# Which share of F replaced by Cl gives BiF3 (ReO3 type) the wanted density

I looked for the share of F replaced by Cl that brings the density of BiF3 (ReO3 type) to 3.841 g/cm³, within 0.070 g/cm³, using PBEsol in VASP 6.6.1 and trying one setting after another. Runs are possible only at 0, 33.3, 66.7, 83.3 and 100 %, so that is the set of settings to choose from.

To begin with I tried 83.3 %, which gave 3.603 g/cm³. Since the result was too low and one point alone gives no direction, I added a run at 100 %, which came out at 3.395 g/cm³. The last two runs, joined by a straight line, point to about 64 %. I ran the nearest setting available, 66.7 %, which came out at 3.824 g/cm³. Since this lies within the tolerance, the search was complete after three runs.